For a set of 13 films with (11-20) faces, the task is to find one with an ionisation energy of 5.09 eV, within 0.04 eV. Candidates are calculated one by one with PBEsol in VASP.

The table below lists the mean nearest-neighbour distance of every candidate, taken from earlier calculations.

| candidate | crystal structure | film | mean nearest-neighbour distance (Å) |
|---|---|---|---|
| In2AsP(11-20) | R3m | 8.4 Å | 2.550 |
| AlIn2Sb2N(11-20) | P3m1 | 8.3 Å | 2.345 |
| HgCdTe2(11-20) | R3m | 6.9 Å | 2.773 |
| Ga5Sb2As2P(11-20) | R3m | 6.2 Å | 2.458 |
| Zn2CdSeS2(11-20) | P3m1 | 7.9 Å | 2.340 |
| MgO(11-20) | wurtzite | 6.6 Å | 1.922 |
| AlGa3InP5(11-20) | R3m | 7.8 Å | 2.351 |
| LiBiO3(11-20) | R-3c | 10.8 Å | 1.958 |
| Mg3TeSeS(11-20) | P3m1 | 8.5 Å | 2.499 |
| Zn2TeS(11-20) | P3m1 | 4.0 Å | 2.324 |
| Y2CoAgBi2(11-20) | R3m | 4.6 Å | 2.616 |
| ZnCdSe2(11-20) | P3m1 | 6.2 Å | 2.451 |
| Ga2InP3(11-20) | P3m1 | 5.9 Å | 2.366 |

Among films with (11-20) faces, a larger mean nearest-neighbour distance has mostly come with a lower ionisation energy in earlier results. The search used this to decide which candidate to try.

Starting with Zn2CdSeS2(11-20), the calculated ionisation energy is 5.88 eV.

Too high, so a crystal with a larger mean nearest-neighbour distance is tried: Y2CoAgBi2(11-20), at 2.616 Å, which gives 3.62 eV.

From a straight line through the last two results, the target should lie at a mean nearest-neighbour distance of about 2.436 Å. ZnCdSe2(11-20), at 2.451 Å, is the nearest of those left and gives 5.86 eV.

A linear estimate from the last two results points to a mean nearest-neighbour distance of about 2.508 Å. The closest remaining candidate is Mg3TeSeS(11-20), with 2.499 Å, which gives 5.76 eV.

Because this is too high, we move to a larger mean nearest-neighbour distance and calculate In2AsP(11-20), whose mean nearest-neighbour distance is 2.550 Å. This gives 5.07 eV.

The result matches the target of 5.09 eV within the tolerance, so this crystal is the one sought.